Effect of strain along [010] under uniaxial stress on the volume per atom of Cs5Br2Cl3 (Cmmm), with a target value in view

The aim is to find the strain along [010] under uniaxial stress at which Cs5Br2Cl3 (Cmmm) has a volume per atom of 35.479 Å³, to within 0.030 Å³. I use PBEsol in VASP. Runs are available at -1, 0, +1 and +2 % and at no other settings.

The first run, at +1 %, gives 35.817 Å³.

So far the result is too high. Because stretching a crystal usually gives it more volume, the next run used −1 %. It gives 35.489 Å³. −1 % gives 35.489 Å³, which is close enough to 35.479 Å³. That completes the search in two runs.